The question is which of 11 crystals that contain iron has a shear modulus of 22 GPa, within 1 GPa. We calculate the shear modulus with SevenNet-0 in SevenNet 0.13.0, one candidate at a time.

Earlier calculations give us the volume per atom for each candidate. They are collected here:

```
candidate             volume per atom (Å³)
FeNiF4 (Cmmm)                       12.146
LaTiFe4Si4 (C2/m)                   14.450
La3Fe4Os4B6 (Fmm2)                  13.324
MnFeCo2Ni4 (Pmm2)                   11.195
FeCo4 (I4/mmm)                      10.802
MnFeCo6 (P4/mmm)                    10.932
Fe2Co3Pt3 (P-4m2)                   13.089
FePdSnPb3 (C2)                      22.951
Ti4V4Mn4Fe3Co (I4mm)                12.316
FePI (Pmn2_1)                       18.219
Fe3Co2Ni7 (P-4m2)                   11.067
```

We can lean on what is known for crystals that contain iron. There, those with a larger volume per atom have mostly shown a lower shear modulus, and this guides the choice.

1. Let's begin with MnFeCo2Ni4. Its shear modulus is 56 GPa.
2. The result is above the target, so we pick a crystal with a larger volume per atom, namely FePI at 18.219 Å³, and get 34 GPa.
3. The linear estimate says a volume per atom of about 22.050 Å³. The best match left is FePdSnPb3, with 22.951 Å³, and it comes out at 16 GPa.

Think of it as an interval on the number line, from 18.219 Å³ to 22.951 Å³. That's where the volume per atom ought to be, given the results and the rule behind the search. Every untried candidate lies outside it. The nearest point we actually reached is FePdSnPb3, at 16 GPa, so the search ends there.